## Which biaxial strain in the (10-10) plane gives Bi4P2Te5Se (P3m1) the wanted strain normal to the plane

Runs with PBEsol in GPAW 26.7.0 determine at which biaxial strain in the (10-10) plane the strain normal to the plane of Bi4P2Te5Se (P3m1) equals 1.564 %, within 0.200 %. Only the settings -2, -1, +1 and +2 % are available for runs.

At -1 %, the first calculation yields 0.757 %. The value so far is too low. Since a crystal that is stretched in a plane usually gets thinner across it, the search moves to -2 %, which gives 1.638 %. With the result inside the tolerance around the target of 1.564 %, the search finishes after two runs. An interpolation between the runs places a value of exactly 1.564 % near -1.92 %.